The goal is a crystal with a volume per atom of 25.674 Å³, within 0.500 Å³, from among 10 crystals with the rock-salt structure. Each candidate is computed separately using SCAN in GPAW 26.7.0. The candidates and their known mean atomic masses are listed here.

| candidate | mean atomic mass (u) |
|---|---|
| YBi | 148.9 |
| GeTe | 100.1 |
| AgBr | 93.9 |
| LiBr | 43.4 |
| CdTe | 120.0 |
| PbTe | 167.4 |
| SnTe | 123.2 |
| TiC | 29.9 |
| SnP | 74.8 |
| CdS | 72.2 |

Earlier results for crystals with the rock-salt structure show that those with a higher mean atomic mass mostly have a larger volume per atom. This guides the choice. AgBr is calculated first and gives a volume per atom of 24.130 Å³. Since the value is too low, the search moves to a higher mean atomic mass. CdTe, with 120.0 u, gives 27.627 Å³. A straight line through the two most recent points reaches the target at a mean atomic mass of roughly 105.4 u. The nearest candidate left is GeTe, at 100.1 u, and its result is 26.023 Å³. The target was 25.674 Å³. This crystal meets it within the tolerance, so the search stops here.